The aim here is to find the share of Mg replaced by Ca at which the lattice parameter a of MgC2 (P4_2/mnm) reaches 4.285 Å, within 0.020 Å. The calculations use PET-OMAD-S in UPET 0.3.1. The settings available for the runs were 0, 25, 50, 75 and 100 %, and no others.

Our first run is at 50 %, and it comes out at 4.168 Å. The result falls short of the target, and one run gives no direction, so the next run is at 75 %. It gives 4.287 Å. With this result inside the tolerance, we can stop the search.